## Selecting one of the films with (11-20) faces by its electron affinity

The search covered 8 films with (11-20) faces, and the aim was an electron affinity of 5.0 eV, within 0.1 eV. The electron affinity was obtained for each candidate in turn with PBEsol+D3(BJ) in VASP 6.6.1. The crystal structures had been relaxed beforehand with r2SCAN.

Earlier calculations had already given the band gap for every candidate. These values are collected below.

```
candidate         crystal structure    film  band gap (eV)
AlBN2(11-20)                    R3m   8.5 Å           2.44
Si2Ge2SnC(11-20)               P3m1   3.8 Å           0.63
CaCd2P2(11-20)                P-3m1   8.6 Å           0.70
CaSb2O6(11-20)                P-31m  10.6 Å           1.92
Zn2BeSe2S(11-20)               P3m1   3.8 Å           3.11
ZnSe(11-20)                wurtzite   6.1 Å           2.27
Al2GaAs3(11-20)                P3m1   6.0 Å           0.32
CaBe2As2(11-20)               P-3m1   7.7 Å           1.34
```

For films with (11-20) faces, earlier work had found that the electron affinity tended to be smaller when the band gap was larger. This served as a guide in choosing candidates.

For ZnSe(11-20), the first candidate, the electron affinity was 3.7 eV. The result fell short of the target, and a candidate with a smaller band gap was chosen, CaCd2P2(11-20) at 0.70 eV. This gave 3.7 eV. As the value was below the target, Al2GaAs3(11-20) was calculated next, having a smaller band gap, 0.32 eV. It gave 5.0 eV. With this, the crystal in question had been found, and the search concluded.